Which of 9 crystals that contain fluorine has a volume per atom of 13.85 Å³, within 0.20 Å³? We answer this by calculating one candidate at a time with SevenNet-0 in SevenNet.

Before the search, the mean atomic mass of each candidate is available. The values are these:

```
candidate         mean atomic mass (u)
LiF (CsCl type)                     13
LiAlF4 (P-43m)                      18
NaLiSc2F8 (P2/m)                    23
Mg3CdF8 (Cmmm)                      28
LiMgAlF6 (P-31c)                    19
KBe2BO3F2 (R-3c)                    17
BaPbCl2F2 (R-3m)                    76
HfSn3F10 (Pmmm)                     52
Ti4H3F5 (P-43m)                     24
```

To guide the choice, we rely on a trend seen in earlier results for crystals that contain fluorine: where the mean atomic mass is higher, the volume per atom is mostly larger as well.

The first candidate is BaPbCl2F2. Its volume per atom comes out as 26.67 Å³. The value exceeds the target. A candidate with a lower mean atomic mass is Mg3CdF8 (28 u), and its result is 12.43 Å³. Since we are below the target, we move to a higher mean atomic mass. HfSn3F10, at 52 u, gives 13.88 Å³. That meets the target of 13.85 Å³, so the search stops with this crystal.